For Mg2GeSnO6 (R3), we look for the biaxial strain in the (0001) plane that gives a mean nearest-neighbour distance of 1.9457 Å, accepting a deviation of 0.0006 Å. The runs are done with LAMMPS 22 Jul 2025 at the rigid-ion Morse level. The runs can only be carried out at the following settings: -0.5, 0, +0.5 and +1 %.

The starting point is 0 %, with a result of 1.9370 Å. Known from physics: stretching a crystal usually moves its atoms apart. With the current value too low, the search moves to +0.5 % and obtains 1.9412 Å.

Drawing a straight line through the last two results, we expect the target near +1.04 %. The closest setting we can use is +1 %. It gives 1.9454 Å. This lies within the tolerance around the target of 1.9457 Å, so the search ends after three runs.